**Search for the share of Se replaced by Te that gives ZrHf2Se5S (Cm) a target lattice parameter a**

For ZrHf2Se5S (Cm), the share of Se replaced by Te is varied until the lattice parameter a equals 20.363 Å within 0.050 Å. All runs use r2SCAN+D3(BJ) in VASP. Runs are restricted to the settings 0, 20, 60, 80 and 100 %.

First, 80 % is tried, giving 20.126 Å. The result falls short of the target. To learn the direction, a second run is made at 60 %. It gives 19.888 Å. A linear estimate from the last two runs puts the target near 100 %. The closest setting available is 100 %, which gives 20.351 Å. With this, the target of 20.363 Å is matched within the tolerance. The search ends here.